Using r2SCAN in the unnamed plane-wave code, we look through 12 crystals of space group P3m1 one by one for a minimum direct gap of 0.63 eV, within 0.10 eV. Before these calculations, all structures had been relaxed using PBEsol.

The mean atomic mass of all candidates is already available, as shown in the following table.

```
candidate  mean atomic mass (u)
ScGa2InN4                 44.41
ScAlGaN3                  30.61
ScB2N3                    18.10
AlB2N3                    15.10
GaInSbAs                  95.31
Zn2CdHgS4                 71.50
YGa2InN4                  49.90
ZnCdO2                    52.45
In2TlP3                   87.82
MgCdSeS                   61.94
Ti2Si3C5                  24.00
Ga6AsP5                   54.01
```

For crystals of space group P3m1, previous results suggest that the minimum direct gap is usually smaller when the mean atomic mass is higher. This steers the search. Starting with ZnCdO2, the result is 0.19 eV. The result is too low. Choosing a lower mean atomic mass, we take ScGa2InN4, whose mean atomic mass is 44.41 u, and get 1.51 eV. From a straight line through the last two results, the mean atomic mass we want is about 49.77 u. The nearest remaining candidate is YGa2InN4 (49.90 u), giving 1.14 eV. We have stopped the search here. The closest value we found was 0.19 eV, for ZnCdO2, whereas the results to date and the guiding rule put the mean atomic mass of the wanted crystal between 49.90 u and 52.45 u. None of the candidates not yet tried lies within that window.